# Which strain along [110] under uniaxial stress gives Ca2ZnN2 (I4/mmm) the band gap we want

This search looks for the strain along [110] under uniaxial stress that gives Ca2ZnN2 (I4/mmm) a band gap of 0.685 eV, within 0.005 eV. All runs use PBE in CP2K 2026.2. The available settings are -2.4, -1.2, 0, +1.2 and +2.4 %, and no others can be run.

The first run, at 0 %, gives 0.738 eV.
The value is too high, but one run does not show the direction. We try +2.4 % next and get 0.787 eV.
The last two runs, joined by a straight line, point to about −2.6 %. So we take −2.4 %, the closest available setting, which gives 0.682 eV.
That lands within the tolerance, so we are done after three runs.